Calculations with PBE in the unnamed code serve to establish the strain along [010] under uniaxial stress at which NaGe2N3 (Cmc2_1) attains a mean nearest-neighbour distance of 1.9299 Å, within 0.0004 Å. The available runs are restricted to the settings -2.25, -1.5, -0.75 and 0 %.

The search starts at 0 %, where the result is 1.9327 Å.
It is known that stretching a crystal usually moves its atoms apart. With the present value too high, the appropriate next setting is −0.75 %, and it gives 1.9297 Å.
This lies within the tolerance, and the search is complete after two runs.
The setting for exactly 1.9299 Å, interpolated between the runs, is about −0.700 %.